Solution: choosing one of the crystals of space group P3m1 by its mean nearest-neighbour distance

Problem: which of 12 crystals of space group P3m1 has a mean nearest-neighbour distance of 2.58 Å, within 0.04 Å? I calculate the mean nearest-neighbour distance with r2SCAN in the unnamed plane-wave code, one candidate at a time.

The mean atomic mass of each candidate is already known and listed below.

```
candidate	mean atomic mass (u)
ScGa2BN4	31.4
B2SbN	39.3
NaLiTeSe	59.1
TaWMo	153.6
Hf2NbCN2	81.7
Nb3VC2	58.9
TaWC2	97.2
RbGaSbH	69.5
In6SbP5	80.5
In2CuAg	100.3
HfTiSbP	94.8
MgHgO2	64.2
```

In earlier results for crystals of space group P3m1, the mean nearest-neighbour distance is mostly larger when the mean atomic mass is higher. This tells me which candidate to try.

My first choice is RbGaSbH, which gives 2.17 Å.

Too low. I move to a higher mean atomic mass and choose In2CuAg (100.3 u), which gives 2.74 Å.

Linear estimate: a mean atomic mass of about 91.7 u. Among the remaining crystals HfTiSbP is closest, with 94.8 u, and I find 2.59 Å.

That matches the target of 2.58 Å within the tolerance, so I stop here.